### Finding the biaxial strain in the (11-20) plane that gives GeSiC2 (R3m) a chosen volume per atom

Calculations with PET-OMAD-S in UPET are used to find out at which biaxial strain in the (11-20) plane the volume per atom of GeSiC2 (R3m) equals 11.21 Å³, within 0.02 Å³. Only the following settings are available for runs: -1, -0.5, 0, +0.5 and +1 %.

The first run, at -0.5 %, gives 11.01 Å³.
Our current result is too low. We know that stretching a crystal usually gives it more volume, and this tells us to move to +0.5 %. There the value is 11.20 Å³.
We have reached the target of 11.21 Å³ within the tolerance, which ends the search.